Share of In replaced by Al as a control on the formation energy of In3P2N (Pm)

I now ask what share of In replaced by Al brings the formation energy of In3P2N (Pm) to -0.504 eV/atom, allowing a tolerance of 0.030 eV/atom. To find out, I carried out a series of PBEsol calculations in SIESTA. The available data are limited to the settings 0, 33.3, 66.7, 83.3 and 100 %.

A first calculation at 83.3 % yields -0.592 eV/atom. The value is below the target, and a single run does not show which way to go. A second calculation at 100 % gives -0.717 eV/atom. A linear estimate from the last two results places the target near 72 %. I therefore ran at 66.7 %, the closest setting available, which gives -0.483 eV/atom. This lies within the tolerance of the target, so I end the search here, after three runs.